### Which share of W replaced by Al gives WMo (P2/m) the density we want

What share of W replaced by Al puts the density of WMo (P2/m) at 6.7 g/cm³? Within 0.4 g/cm³ is good enough. We try settings one by one with SevenNet-0 in SevenNet. Runs are possible at 0, 33.3, 66.7 and 100 %. That's the full list.

First run: 66.7 %. Result: 9.2 g/cm³.

The value is too high. To see which way it moves, we need a second run. At 33.3 % it's 11.9 g/cm³.

Put a straight line through those two points. The target sits at roughly 98 %. We run 100 %, the nearest setting, and get 6.4 g/cm³.

This one is within the tolerance. So we are finished. It took three runs.